## The minimum direct gap across crystals that contain zirconium and how to locate a target value

Among 13 crystals that contain zirconium, we look for a minimum direct gap of 6.70 eV, within 0.10 eV. The minimum direct gap of each candidate is calculated in turn, with r2SCAN0 in VASP 6.6.1. The crystal structures were relaxed beforehand with a different method, PBE.

The mean atomic mass of all candidates is known beforehand and is given in the table.

| candidate | mean atomic mass (u) |
|---|---|
| ZrTiPb2O6 (Pmm2) | 65 |
| ZrHf2TiO8 (I-42m) | 52 |
| ZrTiPb2O6 (R3m) | 65 |
| ZrSiGeO6 (P2) | 32 |
| Zr3HfO8 (Pmm2) | 48 |
| Ba2ZrTiO6 (P4mm) | 51 |
| Ba2ZrHfO6 (P4/mmm) | 64 |
| ZrO2 (Pca2_1) | 41 |
| Ba2ZrSnO6 (P4/mmm) | 58 |
| Sr2ZrTiO6 (Fm-3m) | 41 |
| Ba2ZrTiO6 (Fm-3m) | 51 |
| ZrHfSi2O8 (P1) | 38 |
| Zr3HfS8 (Pmm2) | 59 |

Earlier results for crystals that contain zirconium show that those with a higher mean atomic mass mostly have a smaller minimum direct gap. We use this to guide the choice.

1. We begin with Zr3HfS8, which gives 2.71 eV.
2. The result is below the target, so the next candidate should have a lower mean atomic mass. We take ZrSiGeO6, whose mean atomic mass is 32 u, and get 7.30 eV.
3. The linear estimate gives a mean atomic mass of about 36 u. The nearest candidate left is ZrHfSi2O8, whose mean atomic mass is 38 u, and its result is 7.36 eV.
4. With ZrHfSi2O8, the result moved away from the target although the mean atomic mass pointed the other way. We take this into account and go on. To bring the result down, we pick a crystal with a higher mean atomic mass, namely ZrO2 at 41 u. The calculation gives 6.77 eV.

This crystal meets the target of 6.70 eV within the tolerance, so it is the one we were looking for. The search took four runs.